The question addressed here is which strain along [11-20] under uniaxial stress brings the minimum direct gap of GaIn3Se4 (P3m1) to 0.49 eV, to within 0.01 eV, and it is answered by a series of PBE+D3(BJ) calculations with GPAW 26.7.0. Within the present set of calculations, the setting can take only the values -2, -1, 0, +1 and +2 %, and values in between are not accessible.

We begin at 0 %, where the calculation yields 0.36 eV.

This value is too low, and since a single run does not show which way to go, a second run is made at +1 %. It gives 0.30 eV.

A straight line through the last two runs reaches the target at about −2.2 %. The nearest available setting is −2 %, and there the calculation gives 0.49 eV.

With this value inside the tolerance, the search is complete after three runs.